## Search among crystals that contain calcium for a target minimum direct gap

Which of 10 crystals that contain calcium has a minimum direct gap of 1.91 eV, within 0.07 eV? I calculated the minimum direct gap with PBE in VASP 6.6.1, one candidate at a time. Values of the volume per atom from earlier calculations are available for all candidates. They are listed here.

```
candidate	volume per atom (Å³)
CaSnO3 (cubic perovskite)	13.45
CaAl4PbSe8 (P422)	26.37
SrCaTeS (R3m)	30.15
Ca2PI (R-3m)	30.09
SrCaNCl (R3m)	21.42
Ca2SnTeO6 (C2/m)	13.79
BaCaLuAsO6 (P4_2/mmc)	13.12
CaTiO3 (R-3)	12.44
CaH2CClO3 (C2/m)	12.34
Ba2CaTi3O9 (Amm2)	12.97
```

I relied on a trend seen in earlier results for crystals that contain calcium: where the volume per atom is larger, the minimum direct gap mostly falls. For the first candidate, BaCaLuAsO6, the minimum direct gap is 3.09 eV. That is too high, so I turned next to a crystal with a larger volume per atom: Ca2PI, whose volume per atom is 30.09 Å³. It gives 1.94 eV. I stopped at Ca2PI, which gives 1.94 eV and so meets the target.